At which biaxial strain in the (001) plane does the volume per atom of Sc3AlB2N6 (Cm) reach 12.26 Å³, within 0.01 Å³? This is determined here through PET-OMAD-S calculations in UPET. Results can be obtained at -0.5, 0, +0.5 and +1 %. Intermediate or additional settings are not available.

At 0 %, the initial calculation yields 12.34 Å³.

At this stage the result is too high. It is known that stretching a crystal usually gives it more volume. The search therefore moves to -0.5 %, where the value is 12.26 Å³.

This lies within the tolerance, and the search ends here.